### A search among crystals that contain phosphorus for a given mean nearest-neighbour distance: progress report

Which of the 14 crystals that contain phosphorus reaches a mean nearest-neighbour distance of 2.5027 Å, within 0.0200 Å? We answer this by calculating candidates one at a time with PET-MAD-S 1.6 in UPET 0.3.1.

The candidates and their known mean atomic mass are listed in the table.

```
candidate,structure,mean atomic mass (u)
B5P2N3,R3m,15.8
TaNb3P4,Pmm2,72.9
Zr2AlP,Pmn2_1,60.1
ZnGeP2,R3m,50.0
InBSbP,R3m,69.6
Al2PN,P4/mmm,24.7
AlGa2P3,I-4m2,43.2
Zn2Sn2AsP3,C2,67.0
LuScP2,P4/mmm,70.5
In3TlAs3P,Amm2,100.6
Al2Ga4SbP5,Pm,50.8
YZnAgP2,P3m1,64.8
Li6AsP,P-6m2,18.4
In5SbAsP3,R3m,86.4
```

Among crystals that contain phosphorus, a higher mean atomic mass has mostly gone together with a larger mean nearest-neighbour distance in earlier results. That trend helps decide which candidate to try next.

1. For the first candidate, In5SbAsP3, the result is 2.5944 Å.
2. That is too high, so the next candidate should have a lower mean atomic mass. We chose TaNb3P4, whose mean atomic mass is 72.9 u, and it gives 2.5033 Å.

This is within the tolerance, so this crystal is the one sought.